**Selection among crystals that contain hydrogen by density**

This entry searches 13 crystals that contain hydrogen for a density of 9.15 g/cm³. A deviation of 0.20 g/cm³ is accepted. Each candidate is calculated in turn with PBE in VASP.

The table gives the known mean atomic mass for every candidate.

```
candidate,mean atomic mass (u)
LaCeH6 (R-3m),35.63
LiAgPtH2 (C2/c),62.38
Li2PtH2 (I4/mmm),42.20
MnNiH4 (Cmmm),19.61
SnH (P4_2/mmc),59.86
CsKSnH6O6 (R3),26.18
Sr2HN (R-3m),47.56
KLiH2O2 (Pm),13.34
K2FeAuH6 (P4/mmm),33.71
Ga2P3H3O9 (P6_3/m),22.32
KInBP2HO9 (P-1),24.78
KInH2O2 (Amm2),31.32
BaTiH2Se2 (Pmm2),57.53
```

Among crystals that contain hydrogen, a higher mean atomic mass mostly goes with a higher density. This rule comes from earlier results. It is used to pick the next candidate.

The first candidate is SnH. Its density comes out as 5.79 g/cm³. A result that is too low calls for a higher mean atomic mass. The candidate LiAgPtH2 has 62.38 u. It yields 9.15 g/cm³. This result meets the target of 9.15 g/cm³. The search ends with this crystal.